This search looks for the strain along [110] under uniaxial stress at which Si (diamond) has a volume per atom of 20.493 Å³, within 0.020 Å³. Each run uses PBEsol in ABINIT. Runs are available only at 0, +1.5, +3 and +4.5 %.

Starting at 0 %, the calculation gives 20.026 Å³. The last result was too low. The next setting was chosen on the side indicated by a known effect. That effect is that stretching a crystal usually gives it more volume. With +1.5 %, the value is 20.194 Å³. A straight line through the last two results meets the target near +4.2 %. The run at +4.5 % gives 20.499 Å³. The target of 20.493 Å³ is reached within the tolerance. The search ends here after three runs.

The table below lists all runs described above, in the order in which they were made.

| strain (%) | volume per atom (Å³) |
|---|---|
| 0 | 20.026 |
| 1.5 | 20.194 |
| 4.5 | 20.499 |